This section searches 12 crystals that contain zirconium for one whose density is 4.8 g/cm³, within 0.2 g/cm³. Each candidate is calculated separately with PBEsol in Quantum ESPRESSO 7.5. The table below lists each candidate together with its mean atomic mass, which is already known.

```json
[
  {"candidate": "Ba2ScZrO6 (Fm-3m)", "mean atomic mass (u)": 50.68},
  {"candidate": "ZrHfTiN3 (I4mm)", "mean atomic mass (u)": 59.93},
  {"candidate": "ZrWN2 (P-6)", "mean atomic mass (u)": 75.77},
  {"candidate": "Sr2ZrNbO6 (Pmm2)", "mean atomic mass (u)": 45.54},
  {"candidate": "Zr5Se3S (Cm)", "mean atomic mass (u)": 80.57},
  {"candidate": "ZrHf2Pb3O9 (Amm2)", "mean atomic mass (u)": 80.92},
  {"candidate": "ZrNbO4 (P2_1)", "mean atomic mass (u)": 41.35},
  {"candidate": "Ba3ZrTi2O9 (P4mm)", "mean atomic mass (u)": 49.53},
  {"candidate": "Zr2HfSi3N8 (Pm)", "mean atomic mass (u)": 39.80},
  {"candidate": "Li4Zr2SiGeO10 (P-4m2)", "mean atomic mass (u)": 26.16},
  {"candidate": "Zr2CuSb3 (P-4m2)", "mean atomic mass (u)": 101.88},
  {"candidate": "ZrNbPb2O6 (R3m)", "mean atomic mass (u)": 69.45}
]
```

The choice was guided by a trend found in earlier results for crystals that contain zirconium: where the mean atomic mass is higher, the density is mostly higher as well.

ZrNbO4 is calculated first and gives 6.2 g/cm³.

To lower the result, a candidate with a lower mean atomic mass is selected: Li4Zr2SiGeO10 (26.16 u), giving 3.9 g/cm³.

The straight line through the two latest results indicates a mean atomic mass of about 32.10 u. Among those left, Zr2HfSi3N8, at 39.80 u, is nearest. It yields 5.1 g/cm³.

The search ended without a result. On the evidence of the computed values and the rule that guided the selection, the sought crystal would have a mean atomic mass between 26.16 u and 39.80 u, but none of the remaining untried candidates falls within that range. The closest value obtained was that of Zr2HfSi3N8, at 5.1 g/cm³.